### Search over biaxial strain in the (0001) plane for a target density in HfTiC2 (R-3m)

At what biaxial strain in the (0001) plane does the density of HfTiC2 (R-3m) come to 9.31 g/cm³, within 0.01 g/cm³? To answer this, we carried out PET-OMat-S calculations with UPET. Runs could be performed only at -2.25, -1.5, -0.75 and 0 %.

The search begins at −0.75 %, with a result of 9.22 g/cm³.

Our value is too low. We know that stretching a crystal usually lowers its density, so the next setting to try is −2.25 %, and it yields 9.41 g/cm³.

Fitting a straight line to the last two points gives an estimate of about −1.46 %. The next run is at the nearest available setting, −1.5 %, and gives 9.31 g/cm³.

This is within the tolerance of the target, and the search ends here.